### A target band gap among crystals that contain indium

The target is a band gap of 2.56 eV, within 0.06 eV, and the candidates are 13 crystals that contain indium. Calculations with LDA in VASP 6.6.1 are run for one of them at a time. The structures used here were not relaxed with the same method. They had been relaxed earlier with PBEsol.

The following table shows the mean atomic mass, which is known for every candidate.

```json
[
  {"candidate": "AlGa2In3As6", "structure": "P3m1", "mean atomic mass (u)": 80.03},
  {"candidate": "In5BP6", "structure": "Cm", "mean atomic mass (u)": 64.23},
  {"candidate": "ScInN2", "structure": "P2/m", "mean atomic mass (u)": 46.95},
  {"candidate": "Ba2In2O5", "structure": "Pmm2", "mean atomic mass (u)": 64.92},
  {"candidate": "AlGaInP3", "structure": "C222_1", "mean atomic mass (u)": 50.74},
  {"candidate": "Al2In2SbAs5", "structure": "R3m", "mean atomic mass (u)": 78.00},
  {"candidate": "Y2Mg3In3", "structure": "P-6m2", "mean atomic mass (u)": 74.40},
  {"candidate": "In2NiCu", "structure": "C2/m", "mean atomic mass (u)": 87.97},
  {"candidate": "InAlN2", "structure": "P3m1", "mean atomic mass (u)": 42.45},
  {"candidate": "InAgAu2Sn2", "structure": "Immm", "mean atomic mass (u)": 142.34},
  {"candidate": "GaIn3As2P2", "structure": "Pm", "mean atomic mass (u)": 78.25},
  {"candidate": "ScAl2InO6", "structure": "P2_1/c", "mean atomic mass (u)": 30.97},
  {"candidate": "ScInN2", "structure": "P-3m1", "mean atomic mass (u)": 46.95}
]
```

Earlier results for crystals that contain indium show that those with a higher mean atomic mass mostly have a smaller band gap, and this guides the choice.

The search begins with Ba2In2O5, whose band gap turns out to be 0.44 eV.

The result falls short of the target. Next comes ScAl2InO6, with a lower mean atomic mass of 30.97 u, and it gives 2.57 eV.

That matches the target of 2.56 eV, so this crystal is the one sought.